# Finding the biaxial strain in the (0001) plane that gives MoS2 (P6_3/mmc) a chosen density

In this search, the setting that changes is the biaxial strain in the (0001) plane, and the goal is a density of 5.033 g/cm³ for MoS2 (P6_3/mmc), within 0.010 g/cm³. All runs use PBE+D3(BJ) in the unnamed code. The calculations can only be carried out at a fixed set of settings, namely 0, +0.75, +1.5 and +2.25 %.

A first calculation at 0 % yields 5.119 g/cm³. It is known that stretching a crystal usually lowers its density. Because the result obtained so far is too high, the next run uses +1.5 %, and it yields 4.994 g/cm³. Following a straight line through the latest two runs leads to roughly +1.03 %. At +0.75 %, the closest setting, the value is 5.056 g/cm³. Two adjacent settings, +0.75 % and +1.5 %, produce results on opposite sides of 5.033 g/cm³, but both are too far from it to count. The search therefore finds no suitable setting. The closest result belongs to +0.75 %, at 5.056 g/cm³, and linear interpolation between the two puts the target near +1.03 %.